Using MACE-MPA-0 in MACE, I searched for the share of Si replaced by Ge at which ZrPtSi2 (Pmma) has a lattice parameter b of 3.861 Å, within 0.007 Å. Settings other than 0, 25, 50, 75 and 100 % could not be run, so only those values are covered.

I began at 50 % and got 3.787 Å. That is too low, and one run doesn't show which way to go, so the second run is at 75 %. It gives 3.788 Å.

Right direction, not far enough. Going further to 100 % gives 3.858 Å. That matches 3.861 Å within tolerance, so the search is done.

All runs in one place, in the order they were done:

| share replaced (%) | b (Å) |
|---|---|
| 50 | 3.787 |
| 75 | 3.788 |
| 100 | 3.858 |